Which of 15 films that contain gallium comes to an ionisation energy of 5.468 eV, within 0.080 eV, was determined through successive PBE calculations in Quantum ESPRESSO 7.5, one candidate per run. Values of the mean nearest-neighbour distance from earlier calculations are available for all candidates and are given in the table.

```
candidate           crystal structure                     film  mean nearest-neighbour distance (Å)
Ga5As2P3(100)                   I-4m2                    5.9 Å                                 2.40
GaP(10-10)                   wurtzite                    6.7 Å                                 2.32
GaInSbAs(11-20)                   R3m                    6.6 Å                                 2.61
Al2Ga3As3P2(11-20)                R3m                    8.0 Å                                 2.41
K3GaP2(110)                      C2/c                   21.8 Å                                 2.73
AlGa4P5(100)                    I-4m2                    7.8 Å                                 2.35
AlGaO3(0001)                      R-3                   13.4 Å                                 1.88
AlGa2N3(11-20)                   P3m1                    9.5 Å                                 1.89
Ga2SbP(110)                         –    9 Å, P at the surface                                 2.49
Ga2O3(100)                       C2/m                   12.1 Å                                 1.89
AlGaInP3(010)                      Cm                    4.0 Å                                 2.35
Ga2PN(11-20)                     P3m1                    3.6 Å                                 1.96
Ga2In3As5(010)                     Cm                    6.4 Å                                 2.56
Al2GaInP4(010)                     Cm                    4.0 Å                                 2.33
AlGa3O6(100)                        –  12 Å, Al at the surface                                 1.88
```

In earlier results for films that contain gallium, the ionisation energy mostly falls as the mean nearest-neighbour distance rises, and this relation guided which candidate came next.

The search begins with GaInSbAs(11-20), which gives 4.775 eV. This is too low, so a crystal with a smaller mean nearest-neighbour distance is taken next: Ga5As2P3(100), with a mean nearest-neighbour distance of 2.40 Å. It gives 5.171 eV. A straight line through the last two results puts the target at a mean nearest-neighbour distance of about 2.24 Å. Of the remaining candidates, GaP(10-10) comes closest with 2.32 Å, and it gives 5.337 eV. Since the value falls short of the target, the next candidate is AlGa2N3(11-20), whose mean nearest-neighbour distance is smaller at 1.89 Å. Its result is 5.686 eV. Too high a value calls for a larger mean nearest-neighbour distance, so Ga2PN(11-20), with 1.96 Å, follows and gives 5.439 eV. This crystal is therefore the one that was sought, and the search ended there.